For InAlN2 (P3m1), we look for the thickness of a film with (11-20) faces that brings the surface energy to 1.682 J/m², within 0.009 J/m². Each run uses PBEsol in GPAW. We can only run calculations at 5, 6.6, 8.3 and 9.9 Å, so those are the settings we have to work with.

Running first at 6.6 Å, we get 1.542 J/m². We need a higher value but can't tell the direction from one run, so we check 8.3 Å. It gives 1.532 J/m².

The last step takes us further off, so we switch sides and run 5 Å. It gives 1.687 J/m². That falls inside the tolerance around the target, and we are done after three runs.